The aim is to find, among 13 crystals of four elements, one whose bulk modulus is 59.40 GPa within 5.00 GPa. Candidates are done one at a time, with MACE-MPA-0 in MACE 0.3.16.

The volume per atom of each candidate is known from earlier calculations. The table lists it.

| candidate | structure | volume per atom (Å³) |
|---|---|---|
| InAu2Sn2Pb | R3m | 26.6 |
| MgSc2HfO6 | R3 | 11.9 |
| Zr3Ta3Mo2Si4 | Amm2 | 16.7 |
| LiTa2AgO6 | R3 | 11.9 |
| SrZnSO | Cmcm | 18.1 |
| AlIn3Sb2As2 | Cmm2 | 31.1 |
| YAl2BiO6 | P-3m1 | 12.6 |
| Al2Co3Ni2Cu3 | Pm | 11.9 |
| Li2Fe2AsP | P4mm | 13.9 |
| Y2AlInO6 | R3 | 12.7 |
| MnFe3NiPt3 | P2/m | 13.7 |
| ScHf5FeSb2 | Amm2 | 20.7 |
| YAlCo3Si | P6/mmm | 14.3 |

Earlier results on crystals of four elements give a trend. Where the volume per atom is larger, the bulk modulus is mostly lower. The choice of candidate follows it. The search starts with ScHf5FeSb2, whose bulk modulus is 107.07 GPa. Since this exceeds the target, the search moves to a larger volume per atom. InAu2Sn2Pb has 26.6 Å³ and gives 56.26 GPa. Its value meets the target of 59.40 GPa. This is the crystal that was looked for.